Which biaxial strain in the (0001) plane gives BN (P-6m2) the right mean nearest-neighbour distance

The question here is at which biaxial strain in the (0001) plane the mean nearest-neighbour distance of BN (P-6m2) reaches 1.452 Å, within 0.002 Å. We'll answer it with LDA calculations in CP2K 2026.2. Keep in mind that the choices are 0, +1, +2 and +3 %. We can't do a run at any other setting.

At 0 %, the result is 1.438 Å. We know that stretching a crystal usually moves its atoms apart. With the current value too low, the sensible next step is +2 %, and that gives 1.466 Å. A linear estimate based on the last two runs says about +1.0 %. The nearest setting we have is +1 %, giving 1.452 Å. That's within the tolerance of the target, so we can stop here.